Here I look among 11 films with (010) faces for one with an ionisation energy of 5.4 eV within 0.1 eV, calculating each candidate in turn with r2SCAN in VASP. All structures were first relaxed with PBEsol, and I used them as they were. Here is the band gap of each candidate as known from earlier calculations.

| candidate | crystal structure | film | band gap (eV) |
|---|---|---|---|
| B2AsN(010) | C2/m | 6.6 Å | 0.4 |
| Si2Ge3C(010) | Cm | 7.2 Å | 0.3 |
| MgCd3S4(010) | P2_1/m | 7.6 Å | 0.9 |
| SnSiO4(010) | Pc | 5.3 Å | 3.3 |
| Li2AgCl3(010) | Immm | 13.1 Å | 3.5 |
| Ga2HgSe2(010) | C2/m | 3.7 Å | 1.5 |
| In2IBr(010) | Amm2 | 11.6 Å | 1.5 |
| AlGaInSb3(010) | Cm | 6.6 Å | 0.2 |
| LiC(010) | Immm | 7.2 Å | 3.0 |
| Ta2O5(010) | Cmmm | 13.0 Å | 1.3 |
| Ga2AsP(010) | Cm | 5.9 Å | 1.2 |

Among films with (010) faces, a larger band gap has mostly gone with a higher ionisation energy in earlier results, and this guides my choice. First I calculate AlGaInSb3(010): 4.9 eV. Since that falls short, I pick MgCd3S4(010), with the larger band gap of 0.9 eV. Its result is 5.4 eV. The result is within the tolerance, so this is the crystal I wanted.